Screening crystals of space group P-6m2 that contain tungsten for a crystal with a given maximum zone-centre phonon frequency without LO shift

Which of 12 crystals of space group P-6m2 that contain tungsten has a maximum zone-centre phonon frequency without LO shift of 272.1 cm⁻¹, within 10.0 cm⁻¹? We answer this by calculating candidates one by one with SevenNet-l3i5 in SevenNet.

The table below lists the volume per atom of each candidate, taken from earlier calculations.

```json
[
  {"candidate": "CrW2N3", "volume per atom (Å³)": 9.78},
  {"candidate": "TaCo6W", "volume per atom (Å³)": 11.83},
  {"candidate": "TaWMo2As4", "volume per atom (Å³)": 20.50},
  {"candidate": "VWC2", "volume per atom (Å³)": 11.41},
  {"candidate": "W2MoN3", "volume per atom (Å³)": 10.40},
  {"candidate": "HfWN2", "volume per atom (Å³)": 11.28},
  {"candidate": "Nb2WCN2", "volume per atom (Å³)": 11.14},
  {"candidate": "WMo2C3", "volume per atom (Å³)": 10.53},
  {"candidate": "TaW2N3", "volume per atom (Å³)": 10.37},
  {"candidate": "TaWMo2P4", "volume per atom (Å³)": 18.21},
  {"candidate": "TiCo6W", "volume per atom (Å³)": 11.63},
  {"candidate": "NbAlWC", "volume per atom (Å³)": 14.20}
]
```

The choice is guided by a trend seen in earlier results for crystals of space group P-6m2 that contain tungsten: a larger volume per atom mostly comes with a lower maximum zone-centre phonon frequency without LO shift.

The first candidate is TaWMo2P4, and its maximum zone-centre phonon frequency without LO shift comes out as 461.2 cm⁻¹. The result is too high. Following the rule of thumb, we pick TaWMo2As4, which has a larger volume per atom of 20.50 Å³, and obtain 264.1 cm⁻¹. This crystal is the one we were looking for, found after two runs.